## A crystal with the wanted band gap among crystals of four elements

This entry follows a search through 8 crystals of four elements for a band gap of 2.8 eV, within 0.1 eV. Each candidate is calculated in turn with PBE, using GPAW with local orbitals. All geometries were relaxed with PBEsol first, and the values here were calculated on those.

For each candidate, the mean atomic mass is already available:

\begin{tabular}{lr}
\hline
candidate & mean atomic mass (u) \\
\hline
Ba2CaWSe6 (I4/m) & 97.2 \\
AlGa3AsP3 (R3m) & 50.5 \\
Li2HClO (Pnma) & 13.3 \\
Fe2SbAsS2 (P2\_1) & 62.1 \\
K2CuBiI6 (Fm-3m) & 111.2 \\
AlGaIn2S6 (R3) & 51.9 \\
Ba2CaWS6 (I4/m) & 69.1 \\
HfSi2GeO8 (I-4m2) & 36.3 \\
\hline
\end{tabular}

Since earlier results for crystals of four elements show a higher mean atomic mass mostly going with a smaller band gap, the search follows that pattern when choosing candidates.

The first candidate is Ba2CaWSe6, with a band gap of 0.0 eV.

The result is below the target, so the next candidate should have a lower mean atomic mass. AlGa3AsP3, with 50.5 u, comes out at 1.3 eV.

That is too low, so next comes a crystal with a lower mean atomic mass: HfSi2GeO8, at 36.3 u. It gives 1.4 eV.

Since that is too low, we pick Li2HClO, whose mean atomic mass is lower at 13.3 u. Its result is 5.5 eV.

After four runs, the search ends without a match. Going by the results so far and the rule behind the search, the crystal we want should have a mean atomic mass between 13.3 u and 36.3 u, but none of the untried candidates falls in that range. The nearest result was HfSi2GeO8's, at 1.4 eV.